Target: a Young's modulus of 407.15 GPa, within 10.00 GPa, among 11 crystals of three elements. Candidates are computed one by one using PET-OMAD-S in UPET. The mean nearest-neighbour distance of each candidate is known from earlier calculations and listed below.

| candidate | structure | mean nearest-neighbour distance (Å) |
|---|---|---|
| Al7As3P4 | Cm | 2.387 |
| Sc2SbAs | P4/mmm | 2.811 |
| Na4ICl3 | Pm-3m | 2.935 |
| CuAu3Sn2 | Immm | 2.725 |
| CaZn2Ge2 | P4/nmm | 2.619 |
| MgCdTe2 | Cm | 2.792 |
| Si4GeSn3 | P-43m | 2.496 |
| TiSnSe4 | Imma | 2.582 |
| TaMoN | P4/nmm | 2.177 |
| CsGeBr3 | R3m | 2.850 |
| ZrHf4N5 | R-3m | 2.242 |

Earlier results show that, for crystals of three elements, the Young's modulus is mostly lower when the mean nearest-neighbour distance is larger. This guides which candidate comes next.

1. For CuAu3Sn2, the first candidate, the result is 69.89 GPa.
2. Since the value is too low, we pick TaMoN with its smaller mean nearest-neighbour distance (2.177 Å) and obtain 409.15 GPa.

That is within tolerance. This crystal is the one looked for, and the search ends.